Which of 10 crystals of the NiAs type has a net spin moment per atom of 1.855 μB, within 0.040 μB? We calculate the net spin moment per atom for one candidate at a time, with r2SCAN in VASP. We start from the volume per atom values of the candidates, which come from earlier calculations:

```
candidate  volume per atom (Å³)
MnSe                       19.7
MnP                        14.0
MnAs                       17.3
MnBi                       24.3
CoCu                       11.3
CoPt                       13.4
CoNi                       10.6
FeTe                       20.0
CrTe                       23.8
MnSb                       21.6
```

For crystals of the NiAs type, earlier results suggest that the net spin moment per atom is mostly larger when the volume per atom is larger. We let this guide the search.

Starting with MnSe, we get a net spin moment per atom of 0.000 μB. Too low. We pick a crystal with a larger volume per atom, MnBi (24.3 Å³), and get 1.981 μB. A linear estimate from the last two results points to a volume per atom near 24.0 Å³. The closest remaining candidate is CrTe, at 23.8 Å³, which gives 2.000 μB. Against the rule of thumb, CrTe took us away from the target. The volume per atom alone does not decide the result, so the search goes on. To come down, we choose MnSb, whose volume per atom is smaller, at 21.6 Å³. Its result is 1.866 μB. This is the crystal we were looking for.